Young's modulus among crystals that contain nitrogen

Among 10 crystals that contain nitrogen, find one with a Young's modulus of 103.0 GPa to within 10.0 GPa. Each candidate needs its own PET-OMAD-S calculation in UPET. Each candidate's formation energy is already known from earlier work. Here they are.

```
candidate          formation energy (eV/atom)
Zn2P3C2N (Cc)                          0.4277
Zr3Hf3WN7 (I4mm)                      −1.6590
Hf2SN2 (P6_3/mmc)                     −1.9031
AlBPN (R3m)                           −0.8120
Ga3In3Sb5N (Cm)                       −0.0125
Pt2NCl (P-4m2)                         0.3141
ZrTaN2 (P-6)                          −1.5088
Y6ScAlN8 (R-3m)                       −1.7532
Al6As5N (P31m)                        −0.5169
In5As3N2 (R3m)                         0.0934
```

Earlier work on crystals that contain nitrogen helps here. In those crystals, the Young's modulus mostly falls as the formation energy rises. So we pick candidates accordingly.

1. Start with Zr3Hf3WN7. The calculated Young's modulus is 328.2 GPa.
2. Too high. The next candidate should have a higher formation energy. We take Ga3In3Sb5N (−0.0125 eV/atom), which gives 60.0 GPa.
3. A straight line through the last two results puts the target at a formation energy of about −0.2765 eV/atom. Of the candidates left, Al6As5N comes nearest, at −0.5169 eV/atom, and it gave 106.0 GPa.

The search ends here. This crystal is the one.